We want to find, among 10 crystals that contain silicon, one with a minimum direct gap of 4.964 eV (within 0.100 eV). Each candidate is calculated in turn using v2-sregTM in VASP. For the structures themselves, a relaxation with HSE06 was done first, and these calculations start from it. The mean atomic mass is already known for every candidate, as listed below.

```
candidate        mean atomic mass (u)
SiS2 (C222_1)                   30.74
ZnSiN2 (Pna2_1)                 30.37
MgSiAs2 (I-42d)                 50.56
SiO2 (C222_1)                   20.03
Si3N4 (P31c)                    20.04
SiSe2 (C222_1)                  62.01
TiSiO4 (F-43m)                  23.32
ZrSiO4 (F-43m)                  30.55
HfSiO4 (F-43m)                  45.10
CaSi2O5 (C2/c)                  22.03
```

Earlier results for crystals that contain silicon suggest that a higher mean atomic mass usually goes with a smaller minimum direct gap, and we use that to guide the choice.

The first candidate, HfSiO4, gives 4.798 eV. The value is below the target. A crystal with a lower mean atomic mass is needed, so I took SiS2 (mean atomic mass of 30.74 u), and it gives 2.899 eV. The rule of thumb fails for SiS2, whose result is further off. The mean atomic mass is only part of the picture, so the search continues. Since the result is too low, I moved to a crystal with a lower mean atomic mass, namely Si3N4 (20.04 u), which gives 4.958 eV. This crystal matches the target within tolerance, which ends the search.